## Screening of crystals of three elements for a chosen value of the refractive index

Using the unnamed code at the PBE+D3(BJ) level, I search 10 crystals of three elements for a refractive index of 1.59, with a tolerance of 0.06, calculating one candidate at a time.

Earlier calculations give the minimum direct gap for each candidate, as summarised below.

| candidate | minimum direct gap (eV) |
|---|---|
| CaCdBr4 (P2/m) | 3.02 |
| CdH2O2 (P-3m1) | 2.06 |
| Sc2H3Br3 (R32) | 2.09 |
| Al2SeS (P-3m1) | 2.36 |
| BiSI (Pnma) | 1.77 |
| Au2BrCl (I4_1md) | 1.60 |
| BaSnF4 (P4/nmm) | 3.59 |
| KNbO3 (P4mm) | 2.48 |
| ZrHfF8 (C222) | 5.79 |
| WMo3S8 (P-6m2) | 1.58 |

Since earlier results for crystals of three elements mostly pair a larger minimum direct gap with a lower refractive index, I use the minimum direct gap to pick which candidate to try.

I start with WMo3S8, whose refractive index comes out as 3.53. With the result above the target, I move to ZrHfF8, whose minimum direct gap of 5.79 eV is larger. The calculation gives 1.63. I therefore take this crystal as the one I was looking for, since its result meets the target within the tolerance. In total I made two runs.